**WMo2 (Fmmm): control of the uniaxial stress by variation of the strain along [001] under uniaxial stress**

The strain along [001] under uniaxial stress at which the uniaxial stress of WMo2 (Fmmm) reaches -3.90 GPa, within 0.70 GPa, is determined from calculations with EAM in LAMMPS 22 Jul 2025. Runs can be carried out at -2, -1, +1 and +2 % and at no other settings.

Starting at +2 %, the calculation yields 6.84 GPa.

Because more stretching needs more tensile stress, and the current value is too high, the search was moved to -1 %. There, -3.46 GPa was obtained. The result therefore agrees with the target of -3.90 GPa within the tolerance, so no further runs were made. In total, two runs were required.